# Screening crystals of space group P1 for a set value of band gap

Using PBEsol in VASP, we calculate the band gap of 12 crystals of space group P1 one by one until one reaches 3.62 eV within 0.10 eV.

Known mean atomic masses of the candidates:

```
candidate	mean atomic mass (u)
Y2Sc4AlGaN8	35
Si2SnS3O3	35
Al4In2WO12	38
Rb2ZnCdH4I6O2	72
MgHgSi2S5O	46
Si6Ge5C	45
K2Li8NbSbO10	23
Ta3NbV2N3	87
Be2SiSnSb3As	76
Ta3NbN4O4	63
Zr7HfO16	45
In2SbAs	107
```

In earlier results for crystals of space group P1, the band gap is mostly smaller where the mean atomic mass is higher. This is used to pick candidates.

1. The first candidate is MgHgSi2S5O, with a band gap of 0.74 eV.
2. This is too low, so next is a crystal with a lower mean atomic mass: Y2Sc4AlGaN8, with 35 u. It gives 0.44 eV.
3. The result for Y2Sc4AlGaN8 moved away from the target, against the rule of thumb, so mean atomic mass is not all that counts. The search continues. Since the value is too low, we pick K2Li8NbSbO10, whose mean atomic mass is lower at 23 u. The result is 3.62 eV.

That matches the target of 3.62 eV, so this crystal is the one sought. The search ends after three runs.